The Young's modulus of crystals of space group Fmmm and the search for a specified value

Among 16 crystals of space group Fmmm, one with a Young's modulus within 7.0 GPa of 96.4 GPa is sought. Calculations are performed with SevenNet-0 in SevenNet 0.13.0 for a single candidate at a time.

The volume per atom of each candidate is known from earlier calculations and is listed below.

\begin{tabular}{lr}
\hline
candidate & volume per atom (Å³) \\
\hline
NbW2Si6 & 14.17 \\
Ti3Mn4Mo & 13.28 \\
Rb2Co3S4 & 21.20 \\
Cs2NiPd2Se4 & 29.53 \\
Fe4Ni & 11.37 \\
In2Sn2IBrO6 & 17.18 \\
TiSiO4 & 21.55 \\
VW2Si6 & 13.42 \\
Li2AgAuO2 & 13.84 \\
Fe2Ru & 12.04 \\
W5Mo2 & 16.18 \\
Ti3NbMn4 & 13.65 \\
W2MoSi6 & 13.68 \\
YScAl2N4 & 11.01 \\
NbMo2 & 16.70 \\
HfTi3Mn4 & 14.12 \\
\hline
\end{tabular}

For crystals of space group Fmmm, earlier results indicate that the Young's modulus is mostly lower where the volume per atom is larger. This trend is used to choose the next candidate. The first calculation, for Cs2NiPd2Se4, gives 16.0 GPa. As the result falls short of the target, the next candidate should have a smaller volume per atom. TiSiO4, at 21.55 Å³, is chosen and yields 54.2 GPa. A linear estimate from the last two results places the target near a volume per atom of 12.73 Å³. The nearest remaining candidate is Ti3Mn4Mo, with 13.28 Å³, which yields 162.0 GPa. Drawing a straight line through the two most recent results, one expects the target at a volume per atom of roughly 18.31 Å³. Among those left, In2Sn2IBrO6 (17.18 Å³) is nearest, and its result is 98.4 GPa. Accordingly, this is the crystal sought, and the search is concluded.